## Screening single layers for a specified ionisation energy

The aim is to identify, among 11 single layers, a crystal whose ionisation energy is 5.17 eV to within 0.07 eV. Candidates are calculated one after another with HSEsol using VASP. All calculations start from structures previously relaxed with PBEsol.

For reference, the band gaps of the candidates, taken from earlier calculations, are as follows.

| candidate | band gap (eV) |
|---|---|
| MnBi2S4 | 1.7 |
| KBiCl4 | 3.6 |
| SnPHSe3 | 2.0 |
| InS | 2.9 |
| PtTe2 | 1.1 |
| InTe | 2.4 |
| ZnBi2S4 | 1.8 |
| InSe | 2.5 |
| SnO | 3.3 |
| HfSe2 | 1.1 |
| Al2PBr | 1.0 |

Earlier results for single layers show that those with a larger band gap mostly have a higher ionisation energy. This guides the choice of the next candidate. InS is taken first. Its ionisation energy comes out as 7.01 eV. The value is above the target. Next comes a crystal with a smaller band gap: Al2PBr, at 1.0 eV. Its result is 5.23 eV. This crystal is the one that was sought, and the search ends here.